We search 8 crystals of three elements for a minimum direct gap of 2.53 eV, within 0.10 eV. The calculations use r2SCAN50 in VASP. One candidate is done at a time. Before these calculations, the structures were relaxed with r2SCAN. The mean atomic mass is known for all of them. It is listed below.

| candidate | structure | mean atomic mass (u) |
|---|---|---|
| ScIn5N6 | P-4m2 | 58.59 |
| Bi2TeO6 | Cmce | 71.28 |
| Ga4AsP3 | P-43m | 55.84 |
| Ga4SbP3 | P-43m | 61.70 |
| MgCd2O3 | P-3m1 | 49.52 |
| ZnMoO4 | I4_1/a | 37.55 |
| Ga4BiP3 | P-43m | 72.60 |
| Ga3In2P5 | R3m | 59.37 |

Earlier data on crystals of three elements help here. Those with a higher mean atomic mass tend to have a smaller minimum direct gap. So the mean atomic mass points to the next candidate.

First candidate: ScIn5N6, giving 3.65 eV.

Too high. Next comes a crystal with a higher mean atomic mass, Bi2TeO6 (71.28 u). Result: 5.77 eV.

Bi2TeO6 breaks the rule of thumb. Its result lies further from the target. Other factors besides the mean atomic mass matter. The search continues. Since the result is too high, the next candidate has a higher mean atomic mass. This is Ga4BiP3, with 72.60 u. Its result: 2.59 eV.

That is close enough to 2.53 eV. This crystal is the answer.